The question here is at which biaxial strain in the (0001) plane the mean nearest-neighbour distance of ZnHgS2 (P3m1) reaches 2.355 Å, to within 0.001 Å. We answer it with LDA calculations in VASP. Only the settings -3, -2, -1 and 0 % are available for runs.

At 0 %, the first value obtained is 2.370 Å.

The current value is too high. It is known that stretching a crystal usually moves its atoms apart, so -2 % is the sensible next step. The run at -2 % gives 2.355 Å. That meets the target: at -2 %, the value is 2.355 Å, close enough to 2.355 Å, after two runs in all.